The target is a volume per atom of 6.953 Å³, with a tolerance of 0.600 Å³, among 12 crystals of two elements. Each candidate is calculated separately with rSCAN in VASP. Every candidate has a known mean atomic mass, shown in the following table.

| candidate | mean atomic mass (u) |
|---|---|
| In2Au (antifluorite) | 142 |
| ZnTe (wurtzite) | 96 |
| AgAu (P4/mmm) | 152 |
| AlB2 (P6/mmm) | 16 |
| SiGe (wurtzite) | 50 |
| ZnSe (P4_2/mnm) | 72 |
| BeS (zinc blende) | 21 |
| GaAs (NiAs type) | 72 |
| LaPd5 (P6/mmm) | 112 |
| Be2C (antifluorite) | 10 |
| VMo3 (Fm-3m) | 85 |
| Si2Ge (I4_1/amd) | 43 |

For crystals of two elements, earlier results link a higher mean atomic mass to a larger volume per atom in most cases. This is used to pick the next candidate.

I started with LaPd5 and got a volume per atom of 18.422 Å³.

To bring the value down, the next candidate has a lower mean atomic mass: BeS (21 u). The result is 14.340 Å³.

Too high. The next candidate is Be2C, whose mean atomic mass is lower at 10 u, and it gives 6.686 Å³.

The value is acceptably close to 6.953 Å³, which makes this crystal the answer.